This report covers a search among 13 films that contain sulfur for an ionisation energy of 4.8 eV within 0.1 eV. Each candidate is calculated separately with PBEsol in GPAW. Earlier calculations give the following values of band gap for the candidates.

```
candidate        crystal structure                   film  band gap (eV)
BaMoS4(001)                 I4_1/a                 12.2 Å          1.131
TaCuS3(001)                   Pnma                 11.7 Å          0.346
Hg2TeS(11-20)                 P3m1                  8.8 Å          0.882
Hg2SeS(11-20)                 P3m1                  8.5 Å          0.887
ZrHfS4(010)                 P2_1/c                 12.5 Å          0.914
AlAgSeS(010)                    Cc                  4.1 Å          2.529
PbSO3(001)                    Pnma                 10.2 Å          3.407
Ag2GeTeS2(010)                Imm2                 11.9 Å          0.150
MgCd3S4(010)                P2_1/m                  7.6 Å          0.504
NaBiSeS(11-20)                 R3m                  8.2 Å          1.626
Zn2CdHgS4(010)                  Cm                  3.9 Å          2.406
Y4SeC2S(11-20)                   –  7 Å, S at the surface          0.750
MgZnHgS3(11-20)               P3m1                  7.9 Å          1.861
```

The choice of candidates follows a trend seen earlier for films that contain sulfur. Where the band gap is larger, the ionisation energy is mostly higher as well.

1. Run 1: BaMoS4(001), 5.7 eV.
2. The value exceeds the target. Next is Ag2GeTeS2(010), which has a smaller band gap (0.150 eV). Result: 4.9 eV.

The search ends here with this crystal. Total: two runs.